## A target formation energy among crystals of space group Pmm2

Among 9 crystals of space group Pmm2 I want to find one with a formation energy of −2.6498 eV/atom, within 0.0900 eV/atom. The formation energy is computed with SevenNet-l3i5 in SevenNet 0.13.0 for one candidate after another.

The table below lists the mean nearest-neighbour distance of every candidate, taken from earlier calculations.

```
candidate	mean nearest-neighbour distance (Å)
Rb2TaNbO6	2.11
Al2In2As3P	2.50
K2TaNbO6	2.12
TiNbW2Si4	2.58
MnCoCu3Pd3	2.60
SrHfTiSnO6	2.05
Ca2TiSnO6	2.03
Cs2TaNbO6	2.14
ScNbPb2O6	2.06
```

Earlier results for crystals of space group Pmm2 show that those with a larger mean nearest-neighbour distance mostly have a higher formation energy. I use this to guide my choice.

The first candidate is Rb2TaNbO6. It gives −2.4672 eV/atom. Since the value lies above the target, I choose a crystal with a smaller mean nearest-neighbour distance. This is ScNbPb2O6 (2.06 Å), which gives −2.2479 eV/atom. The rule of thumb does not hold for ScNbPb2O6, whose result moved away from the target. Evidently the mean nearest-neighbour distance is not everything. The search goes on. Since the value lies above the target, I choose a crystal with a smaller mean nearest-neighbour distance. This is Ca2TiSnO6 (2.03 Å), which gives −2.5944 eV/atom. This is near enough to −2.6498 eV/atom, and I take this crystal as the one sought.